The question here is which share of Te replaced by Se brings the volume per atom of HgTe (zinc blende) to 33.310 Å³ within 0.300 Å³, and we address it with PBEsol in Quantum ESPRESSO. Only the settings 0, 25, 50, 75 and 100 % were available for the calculations, and any answer must be drawn from them.

At 0 %, the initial run gives 34.768 Å³. With the first run at a limit of the range and its value too high, the search could move in one direction only. It turned next to 25 %, and the result was 33.250 Å³.

The result falls within the tolerance, which ends the search after two runs. Interpolated between the calculated settings, the point giving exactly 33.310 Å³ lies at about 24.0 %.